Below, 15 point defects in crystals that contain germanium are examined one at a time until one has a change in volume per atom within 0.10 % of 0.76 %. Each change in volume per atom is calculated with AM05 in VASP 6.6.1. For each candidate, the distance to the site's neighbours from earlier calculations is as follows.

<table>
<tr><th>candidate</th><th>crystal structure</th><th>defect</th><th>mean distance to neighbours (Å)</th></tr>
<tr><td>Ge</td><td>P6_3/mmc</td><td>Sb-doped, cell of 32 atoms</td><td>2.6489</td></tr>
<tr><td>Si2GeSn</td><td>P-4m2</td><td>12.5% Mg, +2% biaxial strain in the (001) plane</td><td>2.5985</td></tr>
<tr><td>SiGe</td><td>Cm</td><td>Al-doped, cell of 32 atoms</td><td>2.4501</td></tr>
<tr><td>Ge4Sn</td><td>I-4m2</td><td>6.25% Sb</td><td>2.7539</td></tr>
<tr><td>SiGe2</td><td>P3m1</td><td>Sb-doped, cell of 24 atoms</td><td>2.6161</td></tr>
<tr><td>SiGe7</td><td>R3m</td><td>P-doped, cell of 32 atoms</td><td>2.4545</td></tr>
<tr><td>Li2GePbS4</td><td>I-42m</td><td>Ga-doped, cell of 32 atoms</td><td>2.2655</td></tr>
<tr><td>Si7Ge5</td><td>R3</td><td>Sb-doped, cell of 24 atoms</td><td>2.6021</td></tr>
<tr><td>Si3Ge</td><td>R3m</td><td>8.33% Ga, +1% biaxial strain in the (0001) plane</td><td>2.3888</td></tr>
<tr><td>Si3Ge5</td><td>Cm</td><td>P-doped, cell of 32 atoms</td><td>2.3902</td></tr>
<tr><td>LiPd2Ge</td><td>Heusler</td><td>25% Al</td><td>2.5927</td></tr>
<tr><td>Si4Ge7Sn</td><td>P3m1</td><td>As-doped, cell of 36 atoms</td><td>2.5301</td></tr>
<tr><td>SiGe3</td><td>P-6m2</td><td>In-doped, cell of 32 atoms</td><td>2.5388</td></tr>
<tr><td>Si4GeSn</td><td>P3m1</td><td>As-doped, cell of 24 atoms</td><td>2.4894</td></tr>
<tr><td>Si2GeN4</td><td>R3m</td><td>O-doped, cell of 28 atoms</td><td>1.9544</td></tr>
</table>

In earlier results for point defects in crystals that contain germanium, the change in volume per atom was mostly larger when the distance to the site's neighbours was larger. The next candidate is chosen with this in mind.

The first candidate is In-doped SiGe3, whose change in volume per atom comes out at 1.34 %. Since the result exceeds the target, the next choice is Al-doped SiGe, whose distance to the site's neighbours of 2.4501 Å is smaller. It yields 0.53 %. A linear estimate from the last two results points to a distance to the site's neighbours of about 2.4753 Å. The closest candidate left is As-doped Si4GeSn, at 2.4894 Å. It gives 0.67 %. That is within tolerance: As-doped Si4GeSn gives 0.67 %. The search is finished after three runs.